We sought the biaxial strain in the (0001) plane at which the band gap of Al3InO6 (R3) reached 3.25 eV to within 0.02 eV, using PBEsol calculations in VASP. Only the settings 0, +0.8, +1.6 and +2.4 % were accessible to the calculations.

The search began at 0 %, with a result of 3.63 eV. With the first run at one end of the range and its value too high, the remaining settings all lay on one side. We ran +0.8 % next and obtained 3.52 eV.

Following a straight line through the previous two runs to about +2.76 %, we ran at the nearest setting, +2.4 %, and obtained 3.26 eV. This was within the tolerance, and the search ended after three runs.